The target is a lattice parameter a of 4.204 Å for Si3Ge3SnC (Amm2), with a tolerance of 0.020 Å. Runs with r2SCAN in the unnamed code are made at different values of the share of Si replaced by Pb until it is met. No settings other than 0, 33.3, 66.7 and 100 % can be run.

The search begins at 0 %, which yields 3.838 Å. The opening run, at an outermost setting, returned a value below the target. All remaining candidates lie on one side of it. The search continues with 33.3 %, which gives 3.933 Å.

The direction was correct, but the step was too short. The search continues at 66.7 %, which yields 4.042 Å. The right direction is now known, but more is needed. The next run at 100 % gives 4.202 Å. This lies within the tolerance of the target, and the search ends.